PBEsol calculations in VASP are used to find at which biaxial strain in the (100) plane the density of BaCaTi2O6 (Imm2) equals 4.85 g/cm³, within 0.01 g/cm³. Calculations can be carried out only at the following settings: -1, 0, +1 and +2 %.

At +1 %, the first run gives 4.93 g/cm³.

So far the result is too high, and stretching a crystal usually lowers its density. This points to +2 % as the next setting, which yields 4.85 g/cm³.

That result lies within the tolerance, so the search stops here after two runs.